Using LDA in SIESTA, I looked for the biaxial strain in the (0001) plane that brings the strain normal to the plane of NbWS4 (P-6m2) to −0.30 %, to within 0.03 %. Keep in mind that we can run it at -1, -0.5, +0.5 and +1 %, and at no other setting.

I started at −0.5 %, which gave 0.14 %. Up to now the value is too high. It is known that a crystal that is stretched in a plane usually gets thinner across it. Following that, the search moves on to +0.5 %, where the result is −0.14 %. Going by a straight line through the last two points, the target should be reached near +1.07 %. The nearest available setting, +1 %, gave −0.30 %. This result is close enough to −0.30 %, so no further runs are needed. The search took three runs in total.